The search seeks, among 11 crystals that contain molybdenum, one with a mean nearest-neighbour distance of 1.9187 Å to within 0.0300 Å, calculating each candidate in turn with PBE in SIESTA. The table lists the known mean atomic mass of every candidate.

\begin{tabular}{lr}
\hline
candidate & mean atomic mass (u) \\
\hline
W3MoN4 (P3m1) & 87.94 \\
Hf2VMoSi4 (Pmmm) & 77.03 \\
WMo2Si5Ge (Cm) & 65.42 \\
NiMo3 (Fm-3m) & 86.64 \\
YTaWMo3 (R3m) & 123.59 \\
TiMo2CN2 (P-6m2) & 46.63 \\
WMo5N6 (C2/m) & 62.30 \\
ZrMoS4 (Cmmm) & 52.57 \\
TaWMoP3 (P3m1) & 92.28 \\
PtRhMo2 (P3m1) & 122.47 \\
ScMoN3 (P4mm) & 36.59 \\
\hline
\end{tabular}

For crystals that contain molybdenum, earlier results indicate that the mean nearest-neighbour distance mostly rises with the mean atomic mass: a higher mean atomic mass usually means a larger mean nearest-neighbour distance. This informs the selection. The first candidate, WMo5N6, gives a mean nearest-neighbour distance of 2.1748 Å. The value is too high. ScMoN3 is calculated next, because its mean atomic mass of 36.59 u is lower. The result is 1.9355 Å. This crystal meets the criterion, and the search concludes after two runs.